### A crystal with a chosen surface energy from among films that contain rhenium

We search 11 films that contain rhenium for one with a surface energy of 2.488 J/m² (to within 0.100 J/m²), calculating candidates one by one with SevenNet-0 in SevenNet.

Earlier calculations give the mean nearest-neighbour distance of each candidate, listed below.

```
candidate        crystal structure    film  mean nearest-neighbour distance (Å)
PtRuRe2Si2(100)             Pmn2_1   5.9 Å                                2.445
RbReO4(001)                 I4_1/a   9.7 Å                                1.959
RuRe3(100)                    Imm2   6.8 Å                                2.589
Re2N(10-10)               P6_3/mmc   5.0 Å                                2.062
ZrReSi(10-10)                P-62m  18.0 Å                                2.585
Ru3Re(0001)               P6_3/mmc   6.5 Å                                2.607
UReB4(010)                    Cmmm   4.6 Å                                1.999
ReGe2(100)                    C2/m  16.0 Å                                2.559
Re2SiGe(001)                  P2_1   9.7 Å                                2.418
ReWB(110)                     Fmmm   8.1 Å                                2.189
ReTeS(001)                   F-43m   5.1 Å                                2.483
```

We are guided by a trend from earlier results for films that contain rhenium: a larger mean nearest-neighbour distance mostly comes with a higher surface energy. The first result, for ReGe2(100), is 1.192 J/m². The result is below the target. Next is Ru3Re(0001), with a larger mean nearest-neighbour distance of 2.607 Å, giving 2.647 J/m². Drawing a straight line through the latest two results gives a mean nearest-neighbour distance of about 2.602 Å. We calculate RuRe3(100) (2.589 Å) and obtain 3.075 J/m². The result for RuRe3(100) breaks the rule of thumb, a reminder that the mean nearest-neighbour distance is not the only factor. The search continues. To bring the value down, the search moves to a smaller mean nearest-neighbour distance and takes ZrReSi(10-10) (2.585 Å), which gives 2.496 J/m². With this result the crystal meets the target of 2.488 J/m², and we stop after four runs.